Sought: the pressure at which the change in volume per atom of Lu2TlAg (Heusler) reaches -1.86 %, within 0.20 %. This is answered by calculations with PBEsol in VASP 6.6.1. Runs are restricted to the settings 1.5, 3, 4.5 and 6 GPa.

The search begins at 4.5 GPa, which gives -5.07 %. This is too low. With one run, the direction is not yet known, so a second run is made at 3 GPa, giving -3.53 %.

A straight line through the last two runs reaches the target at about 1.4 GPa. The nearest available setting, 1.5 GPa, gives -1.85 %. This result lies within the tolerance, so no further runs are needed. Total: three runs.